We search 10 crystals of space group Cm that contain sulfur for an effective hole mass of 0.203 mₑ within 0.020 mₑ, running LDA in SIESTA on one candidate after another. A prior r2SCAN relaxation fixes the structures used here. We already know the band gap of each candidate from earlier calculations, listed here.

```
candidate    band gap (eV)
Cd6Te4SeS             0.39
Zn2SeS                1.67
Zn6Se5S               1.39
MgCd4Te4S             0.76
NaGaHg2Se3S           0.41
Mg6Se5S               2.63
Cd6Te3SeS2            0.33
Mg2SeS                2.79
Cd2SeS                0.71
Cd6SeS5               0.85
```

Earlier results for crystals of space group Cm that contain sulfur show that a larger band gap mostly goes with a larger effective hole mass. This guides the choice of the next candidate.

We start with Zn2SeS, which gives 0.369 mₑ. To bring the value down, we pick a crystal with a smaller band gap, Cd6SeS5 at 0.85 eV. It gives 0.275 mₑ. That is too high, so the next candidate has a smaller band gap: NaGaHg2Se3S, at 0.41 eV. It gives 0.193 mₑ. The result lies within the tolerance, so this is the crystal we look for, found after three runs.